For Si (diamond), the strain along [111] under uniaxial stress is sought at which the mean nearest-neighbour distance comes to 2.3588 Å, with a tolerance of 0.0007 Å. Each run is an r2SCAN calculation in VASP 6.6.1. Calculations are available only at -0.75, 0, +0.75 and +1.5 %.

At 0 %, the starting point, the value is 2.3555 Å.

So far the value is too low. It is known that stretching a crystal usually moves its atoms apart. The next run accordingly used +1.5 % and obtained 2.3588 Å.

This satisfies the tolerance around the target 2.3588 Å, and the search concludes after two runs.